# Choosing the biaxial strain in the (0001) plane that gives Ba3SrNb2O9 (P6_3/mmc) a wanted density

The question is at which biaxial strain in the (0001) plane the density of Ba3SrNb2O9 (P6_3/mmc) reaches 5.49 g/cm³, within 0.01 g/cm³. Calculations with r2SCAN in VASP 6.6.1 answer it. The only settings that can be computed are 0, +1, +2 and +3 %.

The first setting tried is +3 %. The calculation gives 5.35 g/cm³. At this point the value is too low. The relevant fact is that stretching a crystal usually lowers its density. This points to +1 % as the next setting. The run gives 5.45 g/cm³. By a linear estimate, the target lies at about +0.2 %. We take the nearest available setting, 0 %. The result is 5.52 g/cm³. No available setting meets the target. The results for 0 % and +1 % lie on either side of 5.49 g/cm³. Both miss the tolerance. The closest is 0 %, which gives 5.52 g/cm³. Straight-line interpolation puts the target at about +0.4 %.